Dependence of the mean nearest-neighbour distance of SnGeSiC (Pmn2_1) on the strain along [001] under uniaxial stress and search for a target value

Runs at different values of the strain along [001] under uniaxial stress were performed with PBEsol in VASP in order to bring the mean nearest-neighbour distance of SnGeSiC (Pmn2_1) to 2.082 Å, within 0.001 Å. Runs are possible at -2, -1, 0, +1 and +2 % only, and no other settings were considered.

The search is started at 0 %, which yields 2.079 Å. The last value was found to be too low. This points to the side of +1 %, because stretching a crystal usually moves its atoms apart, and a value of 2.082 Å was obtained with that setting. The result therefore agrees with the target of 2.082 Å within the tolerance, so no further runs were made. In total, two runs were required.